We seek the share of Br replaced by Cl at which the mean nearest-neighbour distance of Cs2SnPbBr6 (P4/mmm) reaches 3.14 Å within 0.01 Å, using calculations with PBEsol in VASP 6.6.1. Runs exist for 0, 16.7, 50, 83.3 and 100 % and for no other setting.

We start at 16.7 %, which gives 3.07 Å. The value is too low. Since a single run gives no direction, a second run follows at 50 %, giving 3.05 Å.

Since the last step went the wrong way, 0 %, on the other side, comes next and gives 3.14 Å. The target of 3.14 Å is thus met within tolerance, after three runs.